Target: degree of spin polarisation near the Fermi level of 75.3 %, tolerance 4.0 %, among 9 crystals that contain iodine. Degree of spin polarisation near the Fermi level is computed per candidate, using PBE in VASP. Earlier calculations supply volume per atom for all candidates, listed below.

| candidate | structure | volume per atom (Å³) |
|---|---|---|
| Fe2PI | P-6m2 | 17.5 |
| VHI | P6_3/mmc | 23.7 |
| MnCoPI | P3m1 | 19.3 |
| Fe2SeI2O | P4mm | 22.6 |
| MnNiPI | P3m1 | 18.4 |
| CrCuAsI | R3m | 22.9 |
| ScV2IN2 | P-6m2 | 14.2 |
| K3ErI6 | Fm-3m | 51.5 |
| MnTl2CoI6 | P-3m1 | 37.4 |

Earlier results for crystals that contain iodine show that a larger volume per atom mostly comes with a higher degree of spin polarisation near the Fermi level. This guides the choice of candidate.

1. Starting with CrCuAsI, the degree of spin polarisation near the Fermi level comes out as 99.8 %.
2. Result too high. Next candidate ScV2IN2, volume per atom 14.2 Å³, smaller than before. Result 2.5 %.
3. The last two points, joined by a straight line, reach the target at volume per atom ≈ 20.7 Å³. Next MnCoPI (19.3 Å³): 11.9 %.
4. The result is below target, so Fe2SeI2O, with a larger volume per atom of 22.6 Å³, is next. It gives 35.0 %.

After four runs, the search stops here. The trend in the results and the search rule place the wanted volume per atom between 22.6 Å³ and 22.9 Å³, and no untried crystal has a value there. The nearest was CrCuAsI's, at 99.8 %.